This search concerns 11 crystals of space group Cm, of which one with a density of states near the Fermi level within 0.02 states/eV per atom of 0.29 states/eV per atom is to be found. Each candidate is evaluated separately in CP2K 2026.2 with LDA. The crystal structures used here had previously been relaxed with r2SCAN.

For guidance, the mean atomic mass of every candidate, known in advance, is tabulated below.

```
candidate   mean atomic mass (u)
Si3Ge4Sn                    61.7
Ni3Ag2Sn2                   89.9
In4Ag5Sn                   111.7
Al5Cu3Ag2                   54.1
Al2AsN                      35.7
In4Ni5Sn                    87.1
In4Cu5Sn                    89.6
SnGeSiC                     57.9
Si4Ge4SnC                   53.4
AlInBSb3                    86.3
GaIn3Te3Se                 109.5
```

Earlier results for crystals of space group Cm show that those with a higher mean atomic mass mostly have a higher density of states near the Fermi level. This is used to guide the choice of candidates.

A first calculation for In4Ag5Sn gave a density of states near the Fermi level of 0.34 states/eV per atom.

Since the value was above the target, Ni3Ag2Sn2 was tried next, with a lower mean atomic mass of 89.9 u. The result was 0.63 states/eV per atom.

The value obtained for Ni3Ag2Sn2 runs counter to the rule of thumb, indicating that the mean atomic mass is not all that matters. The search is therefore continued. To bring the value down, the search moved to a lower mean atomic mass: Si4Ge4SnC, with 53.4 u, gave 0.08 states/eV per atom.

Joining the last two results by a straight line, the target corresponds to a mean atomic mass of approximately 67.3 u. The calculation for Si3Ge4Sn, the nearest remaining candidate at 61.7 u, gave 0.04 states/eV per atom.

The result for Si3Ge4Sn moved away from the target, contrary to the rule of thumb, so the mean atomic mass is evidently not the only factor. The search continues. As the last result is too low, In4Cu5Sn, with a higher mean atomic mass (89.6 u), was calculated next and gave 0.29 states/eV per atom.

The result lies within the tolerance, and the crystal is taken as the one that was looked for.